The question is which of 9 crystals of space group P4/mmm has a maximum zone-centre phonon frequency without LO shift of 766.6 cm⁻¹, within 30.0 cm⁻¹. I calculate the maximum zone-centre phonon frequency without LO shift for one candidate at a time with SevenNet-0 in SevenNet.

The candidates and their known mean atomic masses:

```
candidate,mean atomic mass (u)
Ca2VNiO6,29
VMo7,90
LiZr2GaO6,36
NiPt2W,158
Mg2ZrHfO6,41
BaHfSO2,76
W3MoO12,52
Ca2IrSnO6,49
Sn2SeS,87
```

In earlier results for crystals of space group P4/mmm, the ones with a higher mean atomic mass have mostly shown a lower maximum zone-centre phonon frequency without LO shift. This guides which candidate I try next.

Run 1: Mg2ZrHfO6, with a maximum zone-centre phonon frequency without LO shift of 841.6 cm⁻¹.

The last value is too high. I continue with Ca2IrSnO6, whose mean atomic mass of 49 u is higher, and get 782.7 cm⁻¹.

With this crystal the target is met, and I end the search after two runs.